**Tuning the mean nearest-neighbour distance of Sc2AlInN4 (P2/m) through the biaxial strain in the (001) plane**

In this example we search for a value of the biaxial strain in the (001) plane. At that value, the mean nearest-neighbour distance of Sc2AlInN4 (P2/m) should be 2.1473 Å, give or take 0.0009 Å. We use LDA in Quantum ESPRESSO for every run. Only the following settings can be chosen for a run: -1.5, -1, -0.5 and 0 %.

Our starting point is 0 %. There the calculation gives 2.1583 Å. The current value is too high. Here the physics helps, since stretching a crystal usually moves its atoms apart. The next setting is therefore −1 %. It gives 2.1467 Å. We have hit the target within the tolerance. The search is over. One last step is an interpolation between the runs. By that estimate, exactly 2.1473 Å lies at about −0.948 %.